For TiGeO4 (Cmmm), we search for the share of O replaced by N that yields a lattice parameter b of 6.432 Å, allowing a deviation of 0.007 Å. Each trial is a calculation with PBEsol in VASP. The calculations, however, can only be carried out at 0, 6.25, 12.5 and 25 %, and at no other settings.

The search opens with a run at 6.25 %, and the result is 6.468 Å. Because the value exceeds the target and one point alone does not reveal the trend, we add a run at 25 %, which yields 6.572 Å.

The direction proved wrong, so we go to the other side, to 0 %, where the result is 6.429 Å. The result is close enough to the target value of 6.432 Å to fall within the tolerance, and the search is complete after three runs.

The following table brings together all of these runs and keeps them in the order in which they were made.

\begin{tabular}{lr}
\hline
share replaced (\%) & b (Å) \\
\hline
6.25 & 6.468 \\
25 & 6.572 \\
0 & 6.429 \\
\hline
\end{tabular}